The minimum direct gap of ScTaPb2O6 (P4/mmm) as a function of pressure

To pin down the pressure at which ScTaPb2O6 (P4/mmm) had a minimum direct gap of 2.45 eV, within 0.01 eV, a series of r2SCAN runs was made in VASP. Only a fixed set of settings was available for the simulations: 0, 4, 8 and 16 GPa.

The initial run was made at 4 GPa and gave 2.39 eV.

Since the result fell short and a single run said nothing about the direction, 0 GPa was tried next. It gave 2.45 eV.

With that, the target of 2.45 eV was met, and the search stopped.